## Finding the pressure that gives Be4I5Br3 (P1) a chosen minimum direct gap

In this part I wanted to find out at which pressure the minimum direct gap of Be4I5Br3 (P1) reaches 4.02 eV, within 0.02 eV. To answer this I ran calculations with PBE+D3(BJ) in VASP 6.6.1. The settings available to me were 0, 0.5, 1 and 1.5 GPa, and no others.

I started at 0 GPa and got 4.38 eV. Since I had started at one end of the range and the result was too high, I could only move in one direction. I chose 1 GPa next, and it gave 4.02 eV. Since this lies within the tolerance, I took it as the final result and stopped.